Calculations with vdW-DF-cx in SIESTA were made for one candidate after another, to find among 16 crystals of space group R-3 that contain oxygen one with a lattice parameter a of 4.934 Å within 0.050 Å. Each candidate was listed with its mean atomic mass, which was known beforehand.

```
candidate  mean atomic mass (u)
BaTiO3                     46.6
TaPb2BiO6                  90.0
SiSn3O8                    42.7
MgTiO3                     24.0
Sr2TaBiO6                  66.1
TaSn2BiO6                  72.3
La2AlInO6                  51.6
LiBiO3                     52.8
Ba2LaRuO6                  61.1
LiNbO3                     29.6
La2ScAlO6                  44.6
LiSbO3                     35.3
LiVO3                      21.2
Na2ReMoO6                  42.4
SrTiO3                     36.7
LiAsO3                     26.0
```

The choice of candidates followed earlier results for crystals of space group R-3 that contain oxygen, in which a higher mean atomic mass mostly came with a larger lattice parameter a. Calculation began with LiBiO3, whose lattice parameter a came out at 5.537 Å. This was too high, so a crystal with a lower mean atomic mass came next: LiNbO3, with 29.6 u. It gave 5.212 Å. The result exceeded the target, and LiVO3, whose mean atomic mass was 21.2 u, was chosen for its lower mean atomic mass. It gave 4.909 Å. This crystal was the one sought, and no further candidates were examined.